A search was made for the pressure that brought the density of Mg2C3 (Pnnm) to 2.326 g/cm³, within 0.010 g/cm³, using calculations with PET-OMat-S in UPET. No settings other than 0, 3, 6 and 12 GPa could be used for the runs.

At 12 GPa, the initial calculation yielded 2.449 g/cm³. The current value was too high, and because pressure raises the density, the search turned to the side this implied. At 3 GPa the result was 2.260 g/cm³. Drawing a straight line through the two most recent results gave an estimate of about 6.1 GPa. At 6 GPa, the nearest setting available, the value was 2.328 g/cm³. This met the target of 2.326 g/cm³ within the tolerance, and no further runs were made.